Calculations with PET-OMat-S, carried out in UPET for one candidate after another, are used to find which of 12 crystals of space group Fmm2 that contain nitrogen has a mean nearest-neighbour distance of 1.8297 Å within 0.0200 Å.

Already available for all candidates is the mean atomic mass, listed in the following table.

```
candidate   mean atomic mass (u)
Na4PC4N3                      18
Al2Ga2PN3                     33
Al2Ga2P3N                     38
Al2Ga2AsN3                    39
TaNb7N8                       59
Al2B2PN3                      19
GaIn3As2N2                    74
AlGa3As2N2                    52
In8AsN7                       68
Na4P3C4N                      21
Al3GaAs2N2                    41
Ga3InAs2N2                    63
```

In the search that follows, one guide is the trend seen earlier for crystals of space group Fmm2 that contain nitrogen: where the mean atomic mass is higher, the mean nearest-neighbour distance is mostly larger as well. We begin with Al2Ga2PN3, which gives 1.9909 Å. The result lies above the target. The next candidate therefore has a lower mean atomic mass, namely Na4PC4N3 at 18 u, and gives 1.7010 Å. Fitting a straight line to the last two results gives about 25 u as the mean atomic mass for the target. With 21 u, Na4P3C4N is the nearest candidate left, and it comes out at 1.8433 Å. The crystal sought is therefore this one, found within the tolerance of the target after three runs.